**Adjusting biaxial strain in the (0001) plane to reach a target band gap in GaIn3Se2S2 (P3m1)**

We want the biaxial strain in the (0001) plane at which GaIn3Se2S2 (P3m1) has a band gap of 1.168 eV, with a tolerance of 0.030 eV. Each run is an LDA calculation in SIESTA 5.4.2. The crystal structures were relaxed beforehand with a different method, PBE+D3(BJ). The available settings are -3.6, -2.4, -1.2 and 0 %. Values between them cannot be run.

The first run, at 0 %, gives 0.494 eV. The result of the first run, made at the edge of the range of settings, was below the target. This leaves settings on one side only. Of these, −1.2 % is run next, with the result 0.726 eV. A linear estimate from the last two runs puts the target near −3.5 %. We use the closest available setting, −3.6 %. It gives 1.169 eV. No further runs are needed, because this value is within the tolerance. In total, the search took three runs.